Finding the pressure that gives TiWO5 (I4mm) a chosen lattice parameter c

This section searches for the pressure that gives TiWO5 (I4mm) a lattice parameter c of 9.056 Å, within 0.020 Å, using PET-MAD-S 1.6+D3(BJ) in UPET. Runs are limited to 0, 1.5, 3 and 6 GPa, and no other setting can be chosen.

The search begins with a run at 3 GPa, which gives 8.976 Å. So far the result is too low, and pressure usually shortens the lattice parameters. The search therefore moves to 0 GPa, on the side that corrects this, and obtains 9.134 Å. The linear estimate from the last two runs is about 1.5 GPa, so the next run is at 1.5 GPa, the nearest available setting. It gives 9.055 Å. With that, the target is reached within the tolerance and the workflow stops.